**Finding the strain along [111] under uniaxial stress that gives Ga3AlN4 (P-43m) a chosen birefringence**

The aim here is to find the strain along [111] under uniaxial stress at which the birefringence of Ga3AlN4 (P-43m) comes to -0.007, within 0.002. Each step is a PBE calculation run in VASP 6.6.1. Calculations are available only at -1, -0.5, 0, +0.5 and +1 %, so the answer has to be one of these settings.

Starting at 0 %, we find 0.000. The value is above the target. With only one point we cannot tell the direction, so we try -1 % as well, which gives -0.016. Fitting a straight line to the last two runs puts the target at about -0.44 %. We take -0.5 %, as close as we can get, and find -0.008. The result is therefore acceptable and no further runs are needed.

For reference, the table below gathers all the runs, in the order in which they were made.

| strain (%) | birefringence, extraordinary less ordinary index |
|---|---|
| 0 | 0.000 |
| -1 | -0.016 |
| -0.5 | -0.008 |